Using LDA in VASP 6.6.1, we calculated the maximum zone-centre phonon frequency without LO shift of one candidate at a time, looking among 11 crystals of space group P-6m2 for a value of 415.81 cm⁻¹ within 30.00 cm⁻¹.

Before the search, we gathered the mean nearest-neighbour distance of each candidate from earlier calculations:

| candidate | mean nearest-neighbour distance (Å) |
|---|---|
| NaZnCO3F | 1.6108 |
| In2CO | 2.2145 |
| AlBP2 | 2.0862 |
| AlGaIn2O6 | 1.9472 |
| AlBN2 | 1.6463 |
| Sc2AlGaO6 | 1.9222 |
| SiGe3 | 2.4010 |
| Ca2TeS | 2.8999 |
| Cr3Ge2 | 2.2992 |
| TiNbC2 | 2.0926 |
| AlBAs2 | 2.1717 |

Among crystals of space group P-6m2, earlier results showed that the maximum zone-centre phonon frequency without LO shift was mostly lower where the mean nearest-neighbour distance was larger. The search followed this trend.

A first run was made for In2CO, giving 481.02 cm⁻¹.

Since the last result was too high, a candidate with a larger mean nearest-neighbour distance was taken. For Cr3Ge2 (2.2992 Å), 403.95 cm⁻¹ was obtained.

With the value inside the tolerance around the target of 415.81 cm⁻¹, this crystal was the answer, found after two runs.